Here the goal is a maximum zone-centre phonon frequency without LO shift of 148.3 cm⁻¹ for CdIBr (single layer), within 0.5 cm⁻¹, and the setting to vary is biaxial strain in its plane. All runs use PET-OMat-S in UPET 0.3.1. Settings other than -0.8, 0, +0.8 and +1.6 % could not be run, so only those values are covered.

At +1.6 %, the first calculation comes out at 145.6 cm⁻¹. With the first run at the end of the range already too low, the search could only move one way. Running 0 % gave 151.7 cm⁻¹. Drawing a straight line through the last two points puts the target near +0.89 %. At +0.8 %, the closest setting available, the result is 148.6 cm⁻¹. That matches 148.3 cm⁻¹ within tolerance, so the search is done.